The aim is the share of Sn replaced by Ge at which ZnCdSn2O6 (R3) has a band gap of 1.269 eV (tolerance 0.030 eV). Runs were done with PBEsol in GPAW 26.7.0. The setting can only take the values 0, 25, 50, 75 and 100 %.

First run, at 100 %: 1.904 eV. Too high at the extreme setting means the remaining settings are all on one side. The next run uses 50 % and returns 1.466 eV.

A straight-line estimate through the last two runs gives about 28 %. Running the nearest setting, 25 %, yields 1.286 eV. That is close enough to 1.269 eV to be within the tolerance, so no further runs are needed.